Selecting one of the crystals that contain nickel by its density of states near the Fermi level

In this section, 11 crystals that contain nickel were searched for one with a density of states near the Fermi level of 0.94 states/eV per atom to within 0.02 states/eV per atom. The runs were made one after another with PBEsol in VASP.

Previous calculations supplied the volume per atom of all candidates, which are set out in the following table.

```
candidate	volume per atom (Å³)
NiCuSn (P3m1)	16.25
NiPd2Pt2Ge (Pmmm)	15.64
Co2Ni3Pt3 (Pmmm)	12.30
ThNi2Si2 (I4/mmm)	15.50
NiCuAg2Sn2 (Immm)	17.39
ZnNiSb (half-Heusler)	16.73
NiAuSn (I4/mmm)	16.96
CoNiPt (Imm2)	12.11
Al4NiCuRhRu (Pmm2)	12.78
MnCoNi2B2 (Cm)	8.64
In2Ni3Sn (P-6m2)	16.77
```

The selection was guided by earlier results for crystals that contain nickel, in which the density of states near the Fermi level was mostly lower where the volume per atom was larger.

The search began with ThNi2Si2, which gave 0.55 states/eV per atom.

Since the result was too low, the search moved to CoNiPt, a crystal with a smaller volume per atom of 12.11 Å³. Its value was 0.95 states/eV per atom.

With this, the crystal in question had been found, and the search concluded.